### Finding the strain along [010] under uniaxial stress at which Ta2O5 (Pmm2) reaches a target volume per atom

At which strain along [010] under uniaxial stress does the volume per atom of Ta2O5 (Pmm2) come to 12.63 Å³, within 0.02 Å³? This was determined from PBEsol calculations in VASP. Within this study, runs can be made at -1.5, 0, +1.5 and +3 % and at no other setting.

Starting from 0 %, we obtain 12.39 Å³. At this stage the result was too low. It is known that stretching a crystal usually gives it more volume, so +1.5 % was chosen next, giving 12.50 Å³.

The linear estimate from the last two runs is about +3.3 %. Choosing the nearest setting, +3 %, gives 12.62 Å³. Since this result is within the tolerance, no further runs were needed. In total, the search took three runs.